Calculations with MACE-MPA-0 in MACE were run on 15 crystals that contain copper, one at a time, to find one whose density reached 11.321 g/cm³ within 0.300 g/cm³.

Candidates, with their mean atomic mass already known:

```
candidate    structure  mean atomic mass (u)
CuRh2P2I2        F-43m                  83.6
AlCuW             Imma                  91.5
CuPt3       Cu3Au type                 162.2
CuRh2Sn        Heusler                  97.0
TiCu4S4          I-42m                  47.8
Mn2CuAuSb2          Cm                 102.3
ScInCu2S4          I-4                  51.9
Zn2Cu3O5          R-3m                  40.1
Mn2Ni3Cu3        P-4m2                  59.6
Al5NiCu4            Cm                  44.8
CoNiCu2           P4mm                  61.2
ZrCuPb2         P4/nmm                 142.3
Co2NiCu           Pmm2                  60.0
Mg2Cu4SiSn       P-6m2                  56.2
Cs2InCuBr6       Fm-3m                  92.4
```

Previous results for crystals that contain copper had shown that the density was mostly higher where the mean atomic mass was higher. This was used to pick candidates.

Run 1 was on CoNiCu2. The density came to 8.866 g/cm³.

Result too low. Moved to a higher mean atomic mass with AlCuW (91.5 u): 11.190 g/cm³.

That matched the target of 11.321 g/cm³ within the tolerance, and the search among crystals stopped here.